# Finding a crystal with a given Debye temperature among crystals with the rock-salt structure

Goal: one of 8 crystals with the rock-salt structure with a Debye temperature of 260 K, within 5 K. Candidates are calculated singly with SevenNet-l3i5 in SevenNet.

For each candidate, the volume per atom from earlier calculations is:

| candidate | volume per atom (Å³) |
|---|---|
| PbS | 27.1 |
| SrS | 27.9 |
| InSe | 26.1 |
| ZrSi | 19.9 |
| PbSe | 30.1 |
| PbTe | 35.4 |
| InP | 21.3 |
| GdAs | 25.6 |

In earlier results for crystals with the rock-salt structure, the Debye temperature mostly went down when the volume per atom went up. This guides the search.

1. The search begins with ZrSi. Its Debye temperature is 349 K.
2. Above the target. A crystal with a larger volume per atom comes next, InSe with 26.1 Å³, giving 188 K.
3. The result is below the target. Next is InP, with a smaller volume per atom of 21.3 Å³, which gives 259 K.

That matches the target of 260 K within the tolerance, and I stop after three runs.